The task is to find the strain along [010] under uniaxial stress at which the density of Si4GeC5 (Cm) reaches 3.86 g/cm³, within 0.01 g/cm³. We answer this with PET-OMAD-S calculations in UPET. Only the settings -1.5, 0, +1.5 and +3 % can be used for runs.

We start at +3 % and obtain 3.75 g/cm³. The current value is too low. Since stretching a crystal usually lowers its density, the next setting has to lie on the side that corrects this, which is +1.5 %. It gives 3.79 g/cm³. From a straight line through the last two points, the target should lie near −1.1 %. The nearest setting we can use is −1.5 %, and it gives 3.86 g/cm³. With that, the target is reached within the tolerance and the workflow stops.